At which share of O replaced by S does MgAl2O4 (Cmcm) reach a gap between filled and empty levels of 5.251 eV, within 0.070 eV? I worked this out with AM05 calculations in VASP. For the geometries, I used structures relaxed with HSE06. Keep in mind that the calculations can only be done at 0, 2.5, 4.17 and 6.25 %.

At 4.17 %, the first result was 4.517 eV. Since the value was too low and a single run gives no direction, I tried 6.25 % next and got 3.936 eV. The last two runs, joined by a straight line, point to roughly 1.5 %. I used 2.5 %, the closest available, and it gave 4.602 eV. That went the right way but not far enough, so I went further, to 0 %. It gave 5.267 eV. With that, the target of 5.251 eV is met within the tolerance, and the search is done. Interpolating between the runs, exactly 5.251 eV would be reached at about 0.06 %.